**Setting thickness of a hydrogen-capped film with (11-20) faces so that Si3Ge (R3m) has the wanted electron affinity**

We look for the thickness of a hydrogen-capped film with (11-20) faces that brings the electron affinity of Si3Ge (R3m) to 3.613 eV, within 0.030 eV, calculating each setting with r2SCAN in the unnamed code. Only the settings 3.9, 7.8, 11.6 and 15.5 Å are available, so the search is limited to these values.

At 11.6 Å, the first result is 3.542 eV. This falls short of the target. A second run at 15.5 Å shows how the value responds, giving 3.617 eV. The result matches the target within the tolerance, so we stop here.